Which of 12 crystals that contain gallium has a band gap of 2.1 eV, within 0.1 eV? To find out, the band gap is calculated with r2SCAN in GPAW, one candidate at a time. All geometries had first been relaxed with PBEsol, a different method from the one used here. We already have the mean atomic mass of each crystal, as listed here.

```
candidate,mean atomic mass (u)
GaP (NiAs type),50
GaAl3N4 (Pm),26
Ga4PN3 (P-43m),44
AlGa2As3 (Cm),65
Y2ScGaN4 (P-42m),44
GaSb2P3 (Imm2),68
Al4GaInN6 (Cm),31
GaIn2As2P (Imm2),80
Y2GaInO6 (R3),46
GaSb2AsP2 (P3m1),75
GaIn2Cu3O6 (P-3m1),49
GaBSbAs (Pmm2),69
```

Within crystals that contain gallium, earlier results link a higher mean atomic mass to a smaller band gap in most cases. That link steers the choice.

We begin with GaIn2Cu3O6. Its band gap comes out as 0.7 eV. Since the result is too low, the search turns to GaAl3N4, whose mean atomic mass is lower at 26 u. Its result is 4.2 eV. That is too high, so the next candidate should have a higher mean atomic mass: Y2GaInO6, at 46 u. It gives 3.5 eV. Across three runs, the results and the guiding rule narrowed the likely mean atomic mass of the wanted crystal to between 46 u and 49 u. Yet the list of untried candidates holds none in that range. The search therefore closes with Y2GaInO6 as the closest result, at 3.5 eV.